Among 12 crystals that contain caesium, we look for one whose Debye temperature is 224 K, to within 5 K. Each candidate is calculated separately with r2SCAN, using VASP. For every candidate the mean atomic mass is known in advance, as listed below.

\begin{tabular}{lrr}
\hline
candidate & structure & mean atomic mass (u) \\
\hline
CsPbCl3 & cubic perovskite & 89.29 \\
CsGaCl3 & Fm-3m & 61.80 \\
CsGeCl3 & cubic perovskite & 62.38 \\
CsGeI3 & cubic perovskite & 117.25 \\
CsPbI3 & P4/mbm & 144.16 \\
Cs2PtI6 & Fm-3m & 135.81 \\
CsSn2AsBr2 & P-6m2 & 100.84 \\
CsClO3 & R3m & 43.27 \\
Cs8TeSeS2 & C2/m & 111.16 \\
CsKCdSe2 & P-4m2 & 88.47 \\
CsSnCl3 & cubic perovskite & 71.59 \\
CsCdCl3 & cubic perovskite & 70.33 \\
\hline
\end{tabular}

For crystals that contain caesium, earlier results suggest a simple trend: the mean atomic mass and the Debye temperature tend to move in opposite directions, so a higher mean atomic mass mostly means a lower Debye temperature. We let this trend guide the search.

For CsGeCl3, the first crystal we calculate, the Debye temperature is 236 K. Since the value is too high, the next candidate should have a higher mean atomic mass. We take CsCdCl3, with 70.33 u, which gives 224 K. This crystal is the one we were looking for, so the search ends here.